# The biaxial strain in the (001) plane needed for a target in-plane stress in AlGa2P3 (I-4m2)

Goal: find the biaxial strain in the (001) plane that brings the in-plane stress of AlGa2P3 (I-4m2) to 1.9 GPa, give or take 0.2 GPa. Method: PBE, code: GPAW. Calculations can be done at -1.5, -0.75, +0.75 and +1.5 %, and at no other setting.

We start at -0.75 % and get -1.0 GPa. The value so far is too low. Since more stretching needs more tensile stress, the next setting to try is +1.5 %, which gives 1.9 GPa. That is close enough to 1.9 GPa to count, so the search ends after two runs.